Biaxial strain in the (001) plane as a control parameter for the density of BN (zinc blende)

At which biaxial strain in the (001) plane does the density of BN (zinc blende) come to 3.582 g/cm³, within 0.010 g/cm³? This is determined from SevenNet-0+D3(BJ) calculations carried out in SevenNet 0.13.0. Runs can be performed at -4.5, -3, -1.5 and 0 % and at no other settings.

The initial run is made at -3 % and yields 3.653 g/cm³.

The current value is too high. It is known that stretching a crystal usually lowers its density. The search therefore moves to 0 %, which yields 3.529 g/cm³.

A straight line through the last two runs reaches the target at about -1.3 %. The nearest available setting, -1.5 %, gives 3.588 g/cm³.

The result is within the tolerance, so the search is complete after three runs.